Among 8 crystals of space group R-3m, which has a maximum zone-centre phonon frequency without LO shift of 1124.6 cm⁻¹, within 20.0 cm⁻¹? We calculate the maximum zone-centre phonon frequency without LO shift for one candidate after another with SevenNet-0+D3(BJ) in SevenNet.

The mean nearest-neighbour distance of each candidate is known from earlier calculations and is listed below.

| candidate | mean nearest-neighbour distance (Å) |
|---|---|
| CsNaF2 | 2.59 |
| NaLaO2 | 2.48 |
| SnSiO4 | 1.74 |
| KNaF2 | 2.44 |
| RbLuSe2 | 2.96 |
| RbNaF2 | 2.50 |
| ScAl6InN8 | 2.06 |
| Sb2Te2Se | 2.99 |

For crystals of space group R-3m, earlier results indicate that the maximum zone-centre phonon frequency without LO shift is mostly lower where the mean nearest-neighbour distance is larger. The choice of candidates follows this trend.

We begin with RbNaF2 and obtain 279.9 cm⁻¹. The result falls short of the target. We therefore choose SnSiO4, whose mean nearest-neighbour distance is smaller (1.74 Å), and obtain 1136.2 cm⁻¹. The condition is satisfied, and the search is complete after two runs.